For ZnGeP2 (I-42d), the biaxial strain in the (001) plane is changed until the mean nearest-neighbour distance comes to 2.348 Å, within 0.002 Å. Method: PBE. Program: GPAW. Runs are available only at -3, -2, -1 and 0 %.

At 0 %, the first run gives 2.368 Å. The value so far is too high. Since stretching a crystal usually moves its atoms apart, the next setting is -1 %. It gives 2.360 Å. Right direction, but not far enough. So the next run is at -3 %. Result: 2.345 Å. The results at -3 % and -1 % bracket the target. The next run is at -2 %, which lies between. Result: 2.353 Å. Settings -3 % and -2 % bracket the target of 2.348 Å. Both miss the tolerance. -3 % comes closest, with 2.345 Å. The target would be reached at about -2.6 % on a straight line between them.